## A search over biaxial strain in the (100) plane for a target volume per atom in AlW2Mo3 (Pm)

This protocol describes a search for the biaxial strain in the (100) plane at which the volume per atom of AlW2Mo3 (Pm) equals 16.31 Å³ within 0.04 Å³. All runs use EAM in LAMMPS. For this question, only the settings -1, 0, +1 and +2 % are open to us in the runs.

The first run, at 0 %, gives 16.20 Å³.

Known from physics: stretching a crystal usually gives it more volume. With the current value too low, the search moves to +1 % and obtains 16.39 Å³.

No available setting meets the tolerance. The target of 16.31 Å³ falls between the results for the neighbouring settings 0 % and +1 %, yet both miss it by too much. Closest is +1 %, which gave 16.39 Å³. Interpolating linearly between the two results, the target would be reached at about +0.6 %.